**WMoSi4 (P2): setting the mean nearest-neighbour distance by biaxial strain in the (100) plane**

At which biaxial strain in the (100) plane does the mean nearest-neighbour distance of WMoSi4 (P2) reach 2.5726 Å, within 0.0010 Å? Calculations with PBEsol in VASP answer this. At settings other than 0, +0.5, +1 and +1.5 %, no runs can be done.

With 0 % as the starting point, the value is 2.5540 Å.

The value so far is too low. Since stretching a crystal usually moves its atoms apart, the next run moves to +1 %, which gives 2.5725 Å.

The target of 2.5726 Å is met within the tolerance, and the search is complete after two runs.